### FeCO3 (R-3c): determination of the biaxial strain in the (0001) plane that yields a specified strain normal to the plane

This section determines the biaxial strain in the (0001) plane required for FeCO3 (R-3c) to reach a strain normal to the plane of −1.91 % within 0.20 %. All runs were performed in VASP at the PBEsol level. Of all conceivable settings, runs are possible only at -1.6, -0.8, +0.8 and +1.6 %.

The first setting tested was −0.8 %, giving 1.00 %. It is known that a crystal that is stretched in a plane usually gets thinner across it. Because the current value is too high, +0.8 % was chosen next, and it yielded −0.96 %. A linear estimate from the last two results places the target near +1.58 %. The closest available setting is +1.6 %, which gave −1.90 %. The target of −1.91 % is thereby met within the tolerance, and the search was stopped.